TiNb2CN2 (I4mm): adjusting strain along [001] under uniaxial stress to reach a chosen mean nearest-neighbour distance

This section searches for the strain along [001] under uniaxial stress that brings the mean nearest-neighbour distance of TiNb2CN2 (I4mm) to 2.1523 Å, within 0.0010 Å. All runs use PET-OMat-S in UPET 0.3.1. Our runs are limited to the settings -1.6, -0.8, 0, +0.8 and +1.6 %.

The search starts at 0 %, where the result is 2.1567 Å.

So far the result is too high. We know that stretching a crystal usually moves its atoms apart. This points to -1.6 %, which yields 2.1427 Å.

Drawing a straight line through the last two results, we place the target at about -0.50 %. At -0.8 %, the nearest setting we can use, the result is 2.1496 Å.

Settings -0.8 % and 0 % sit next to each other, and their results enclose 2.1523 Å. Neither one is close enough, so the search ends without a match. The nearest result comes from -0.8 % (2.1496 Å). Interpolating linearly between them gives about -0.50 %.